At which pressure does the lattice parameter c of Ru (hcp) come to 4.26 Å, within 0.01 Å? Calculations with PBE in Quantum ESPRESSO 7.5 give the answer. Keep in mind that runs exist for 0, 4, 8 and 16 GPa only.

The first run, at 16 GPa, gives 4.23 Å. We know that pressure usually shortens the lattice parameters. With the value too low, the next run uses 4 GPa and gives 4.28 Å.

From a linear estimate based on the last two runs, the target should lie at about 8.8 GPa. Running at 8 GPa, the closest available setting, gives 4.26 Å. That is close enough to the target of 4.26 Å, and the search ends after three runs.